### Screening crystals that contain vanadium by band gap

Our goal is a band gap of 2.732 eV, within 0.080 eV, among 12 crystals that contain vanadium. We compute the band gap of one candidate after another with PBE+U in SIESTA. All structures here are relaxed beforehand with PBE.

The table lists the mean atomic mass of each candidate, which we already know.

```json
[
  {"candidate": "YVO4 (I4_1/a)", "mean atomic mass (u)": 34.0},
  {"candidate": "LuVO4 (I4_1/a)", "mean atomic mass (u)": 48.3},
  {"candidate": "Li2V3MnO8 (R3m)", "mean atomic mass (u)": 25.0},
  {"candidate": "Li2NbVO6 (R-3)", "mean atomic mass (u)": 25.4},
  {"candidate": "LiVAsO5 (Pnma)", "mean atomic mass (u)": 26.6},
  {"candidate": "HfTi2VO8 (Cm)", "mean atomic mass (u)": 37.8},
  {"candidate": "V2Cu2O7 (C2/m)", "mean atomic mass (u)": 31.0},
  {"candidate": "TiVO4 (P2_1/m)", "mean atomic mass (u)": 27.1},
  {"candidate": "LiVNiO4 (Cmcm)", "mean atomic mass (u)": 25.8},
  {"candidate": "LuYV2O8 (I-4)", "mean atomic mass (u)": 41.1},
  {"candidate": "VCdAgO4 (Pnma)", "mean atomic mass (u)": 47.9},
  {"candidate": "V2Mn2O7 (C2/m)", "mean atomic mass (u)": 29.4}
]
```

Earlier results on crystals that contain vanadium point to a trend: where the mean atomic mass is higher, the band gap is mostly larger. This trend guides the choice. The first candidate is Li2NbVO6. It gives 1.477 eV. That is too low, so we turn to a crystal with a higher mean atomic mass: LuYV2O8, with 41.1 u. It gives 2.789 eV. With this crystal the search is complete after two runs, since it is the one we are looking for.